We are looking for a minimum direct gap of 1.092 eV, within 0.040 eV, among 10 crystals of space group R3m that contain sulfur. The minimum direct gap is calculated for one crystal at a time, with LDA in GPAW 26.7.0.

From earlier calculations we already know the volume per atom of every candidate:

```
candidate	volume per atom (Å³)
MgZnS2	20.13
MgPbS2	26.74
MgPbSeS	22.19
Ga2SeS	22.18
CeZrS2O2	17.52
MoSeS	17.91
CdPbSeS	23.02
WSeS	18.14
ZnGaPS	19.36
Zn2TeS	22.47
```

This trend holds for crystals of space group R3m that contain sulfur in earlier results: a larger volume per atom mostly comes with a smaller minimum direct gap. It helps us decide which candidate to try.

1. We start with Zn2TeS, which gives 0.285 eV.
2. This is too low, so a crystal with a smaller volume per atom is chosen next: WSeS, with a volume per atom of 18.14 Å³. It gives 1.863 eV.
3. Using a linear estimate through the last two points, we aim for a volume per atom of about 20.26 Å³. That leads us to MgZnS2, with 20.13 Å³, and the result is 2.398 eV.
4. This time the rule of thumb failed: MgZnS2 took us further from the target. The volume per atom alone does not decide the outcome. Since the result exceeds the target, the next candidate has a larger volume per atom. This is MgPbSeS (22.19 Å³), which gives 0.971 eV.
5. Drawing a straight line through the last two points, we expect the target near a volume per atom of 22.02 Å³. The closest candidate left is Ga2SeS, at 22.18 Å³. Its result is 1.086 eV.

This crystal meets the target, and we have found it after five runs.